# Selecting from crystals of space group R3m by Debye temperature

We seek, among 12 crystals of space group R3m, one with a Debye temperature of 172 K (tolerance 10 K). Candidates are calculated one by one with PET-OMat-S+D3(BJ) in UPET 0.3.1.

The candidates are listed below with their mean atomic mass, which is known beforehand.

```
candidate   mean atomic mass (u)
GaAlP2                      39.7
Y2Ni2SiTe                   75.1
Al4AsP3                     34.5
Mg2AsBr                     50.9
Ga4InSbAs4                  81.5
GaAlAs2                     61.6
MgHgTe2                    120.0
MgCdSe2                     73.7
Ga3In2P5                    59.4
YScN2                       40.5
Cd3HgSe3S                  100.8
TaCu3SeS3                   68.3
```

We are guided by earlier results for crystals of space group R3m: where the mean atomic mass is higher, the Debye temperature is mostly lower.

The calculation for Y2Ni2SiTe, taken first, gives 360 K. Above target, so the next candidate has a higher mean atomic mass. This is MgHgTe2, at 120.0 u, giving 144 K. Too low, so Cd3HgSe3S is tried next, with its lower mean atomic mass of 100.8 u. Result: 168 K. We have found the crystal matching 172 K, after three runs.